For ZnO (wurtzite), the pressure was sought at which the band gap equalled 2.63 eV to within 0.01 eV. The band gap was calculated with HSE06@PBE using GPAW 26.7.0. These calculations were performed on structures relaxed in advance with PBEsol. Runs were possible only at the following settings: 0, 2, 4, 6 and 8 GPa.

The first run, at 0 GPa, gave 2.57 eV. Since the first run already lay at an end of the range and fell below the target, the remaining choices lay on a single side. The search moved to 2 GPa, where the result was 2.60 eV. A linear estimate from the last two runs placed the target near 4.0 GPa. The run was made at the closest available setting, 4 GPa, and gave 2.63 eV. This value satisfied the tolerance set for the target, and the search finished after three runs in total.